Using PBE+D3(BJ) in CP2K, we look for the biaxial strain in the (0001) plane that brings the Fermi velocity of SrAu2 (P6/mmm) to 8.06 ×10⁵ m/s, with a tolerance of 0.01 ×10⁵ m/s. The available settings are limited to -1.5, -1, -0.5 and 0 %.

Our first try is at 0 %, which gives 8.21 ×10⁵ m/s. The value from the first run, made at one end of the range of settings, is too high. The remaining candidates all lie on one side of it. Taking -1 % next, we get 8.06 ×10⁵ m/s. This lies within the tolerance around the target of 8.06 ×10⁵ m/s, and the search stops after two runs.